Search among crystals that contain germanium for a target band gap

This section describes how I searched 9 crystals that contain germanium for a band gap of 1.38 eV (within 0.06 eV), computing the band gap for each candidate in turn with WC in GPAW. Prior to these calculations, the crystal structures were relaxed with PBEsol.

The following table lists the mean atomic mass of each candidate, which was known before the search.

```
candidate          mean atomic mass (u)
Mg2SiGeO6 (Cc)                    24.53
SiGe (I-4m2)                      50.36
GeSnO4 (Cmmm)                     42.56
GeBiSbTe4 (I-4m2)                130.54
GeSnO4 (I-4m2)                    42.56
ZrTi2GeO8 (Cmm2)                  32.30
ZrGeSb (P4/nmm)                   95.20
GeSb2Te4 (I-4m2)                 118.08
ZnGeN2 (P3m1)                     41.51
```

Among crystals that contain germanium, a higher mean atomic mass has mostly gone with a smaller band gap in earlier results, and I chose candidates accordingly. The first candidate is ZnGeN2, whose band gap comes out as 0.00 eV. The value is below the target. Moving to a lower mean atomic mass, I calculated Mg2SiGeO6, whose mean atomic mass is 24.53 u, and found 3.26 eV. A straight line through the last two results puts the target at a mean atomic mass of about 34.32 u. Of the remaining candidates, ZrTi2GeO8 comes nearest (32.30 u), and it gives 1.45 eV. Based on the results so far and the rule that guided the search, the crystal I was looking for should have a mean atomic mass between 32.30 u and 41.51 u. None of the candidates I had not yet tried falls in that range, so I ended the search after three runs. The closest result was that of ZrTi2GeO8, with 1.45 eV.